# Setting the density of Sc2TiSiO7 (Cm) by varying the biaxial strain in the (001) plane

We determine the biaxial strain in the (001) plane at which Sc2TiSiO7 (Cm) has a density of 3.44 g/cm³. The tolerance is 0.01 g/cm³. Calculations use rigid-ion Morse as implemented in LAMMPS. Calculations are available only at -3.6, -2.4, -1.2 and 0 %.

The initial setting is -3.6 %. It yields 3.49 g/cm³. The current result is too high. It is known that stretching a crystal usually lowers its density. This points to -1.2 %, which yields 3.40 g/cm³. A straight line through the last two runs reaches the target near -2.3 %. The nearest available setting is -2.4 %. It gives 3.45 g/cm³. With this result inside the tolerance, the search stops.